In this example we wanted to know at which biaxial strain in the (0001) plane the mean nearest-neighbour distance of TaNbVN3 (P3m1) reached 2.180 Å, within 0.003 Å. We answered this with SevenNet-0 calculations in SevenNet. We restricted ourselves to 0, +1.2, +2.4 and +3.6 %, because no calculations could be carried out at any other setting.

We began with a run at +3.6 %, which gave 2.217 Å. At this point the value was too high. We knew that stretching a crystal usually moves its atoms apart, so we chose +1.2 % as the next setting, on the side that this pointed to. It gave 2.188 Å. A linear estimate from the last two runs put the target near +0.5 %. We used 0 %, the closest setting we could take, and obtained 2.174 Å. Neither 0 % nor +1.2 % gave a result within the tolerance, although the target of 2.180 Å fell between them, and no setting lay between these two. The best we could do was 0 %, at 2.174 Å. Drawing a straight line between the two results, we estimated that the target would be reached at about +0.5 %.